### Crystals of space group Pmm2 that contain carbon: screening for a given bulk modulus

Goal: find which of 11 crystals of space group Pmm2 that contain carbon comes to a bulk modulus of 276 GPa, within 8 GPa. I ran PET-OMAD-S in UPET, one candidate after another. The formation energy of each candidate is already known from earlier calculations, and I list it in the table below.

| candidate | formation energy (eV/atom) |
|---|---|
| GePb6C5 | 1.3375 |
| Ge5C7 | 0.7823 |
| Ti2WMoCN | -0.7100 |
| Zr3Ti3C2N4 | -1.6098 |
| TaNb5C6 | -0.2551 |
| HfTa2MoC4 | -0.5876 |
| TiRuMo2CN | -0.3868 |
| SiSnPbC | 0.8708 |
| TaNbW2C2N2 | -0.7495 |
| TaNbC2 | -0.2578 |
| Si3SnPbC3 | 0.3124 |

Earlier results for crystals of space group Pmm2 that contain carbon show that those with a higher formation energy mostly have a lower bulk modulus. I used this to guide the choice.

I began with GePb6C5 and got 79 GPa. Too low. I moved to HfTa2MoC4, whose formation energy is lower at -0.5876 eV/atom, and got 288 GPa. Drawing a straight line through the last two results points to a formation energy near -0.4771 eV/atom. I ran TiRuMo2CN, with -0.3868 eV/atom, and got 245 GPa. After three runs, the search ends without a match. Going by the results so far and the rule I used to pick candidates, the crystal I am after should have a formation energy between -0.5876 eV/atom and -0.3868 eV/atom, but none of the untried candidates falls in that range. The closest I got was HfTa2MoC4, at 288 GPa.